Re (hcp): the pressure that gives a wanted shortest interatomic distance

We searched for the pressure that brings the shortest interatomic distance of Re (hcp) to 2.658 Å within 0.008 Å, using PBE in the unnamed code. The possible settings are -2, -1, 0, 3, 7, 15, 30, 50, 75 and 100 GPa, and no others.

At 100 GPa, the starting value is 2.591 Å. Because pressure usually brings the atoms closer together, a result that is too low points to 7 GPa. That run gives 2.738 Å. From a straight line through the last two runs, the estimate is 57.6 GPa. The run at 50 GPa, nearest to it, gives 2.658 Å. That matches 2.658 Å within tolerance, so the search stops here, after three runs.